Which biaxial strain in the (001) plane gives AlCu (C2/m) a volume per atom of 14.10 Å³, within 0.02 Å³? Runs with r2SCAN in VASP are used to find it. Runs are available only at 0, +0.75, +1.5 and +2.25 %.

At 0 %, the first run gives 13.67 Å³. The last result was too low. The next setting was chosen on the side indicated by a known effect. That effect is that stretching a crystal usually gives it more volume. With +1.5 %, the value is 13.95 Å³. A straight line through the last two results meets the target near +2.30 %. The run at +2.25 % gives 14.10 Å³. No further runs are needed. The tolerance is met.